At what share of Sn replaced by Si does Ca3SnO (Pm-3m) reach a mean nearest-neighbour distance of 2.594 Å, within 0.003 Å? I worked it out with MACE-MPA-0 calculations in MACE. Runs are only possible at 0, 25, 50, 75 and 100 %, so I'll stick to those.

My first run was at 50 %, which gives 2.608 Å. This is above the target, but one run isn't enough to know where to go, so the second run was at 0 %, giving 2.636 Å. Linearly, the last two runs point to about 75 %. I used 75 %, the nearest available setting, which comes out at 2.593 Å. That meets the target within the tolerance, after three runs.